Biaxial strain in the (111) plane as a route to a target volume per atom in CdTe (rock salt)

For CdTe (rock salt), the aim is a volume per atom of 28.00 Å³, within 0.04 Å³, and the biaxial strain in the (111) plane needed for it is sought through calculations with vdW-DF3-opt2 in Quantum ESPRESSO. Runs could be performed at -1.5, -0.75, 0, +0.75 and +1.5 % and at no other settings.

To begin with, a run at +1.5 % gives 28.08 Å³. The value so far was too high. Since stretching a crystal usually gives it more volume, the next run moved to 0 %, which gave 27.70 Å³. The target lies between the results at 0 % and +1.5 %, so the next run is at +0.75 %, between the two. It gives 27.89 Å³. Between +0.75 % and +1.5 %, which are neighbours among the available settings, the target of 28.00 Å³ is crossed, yet both results miss the tolerance. Of these, +1.5 % comes closest at 28.08 Å³. Linear interpolation places the target near +1.18 %.